A search over the share of Si replaced by Ge for a target density of Si3N4 (P6_3/m)

The question is this. At which share of Si replaced by Ge does the density of Si3N4 (P6_3/m) reach 3.2 g/cm³, within 0.1 g/cm³? Calculations with PBEsol in VASP 6.6.1 will answer it. Runs are possible at 0, 33.3, 50, 83.3 and 100 %, and at no other setting.

The search starts at 100 %, which gives 5.3 g/cm³. The value from the first run is too high. That run used the outermost setting, so nothing lies further in that direction. We therefore turn to 50 %, and obtain 4.3 g/cm³.

The value approached the target without reaching it. We therefore go on to 33.3 %, which yields 4.0 g/cm³. Progress was made, but not enough. Moving further, to 0 %, we obtain 3.2 g/cm³. That value falls within the tolerance, and the search stops here.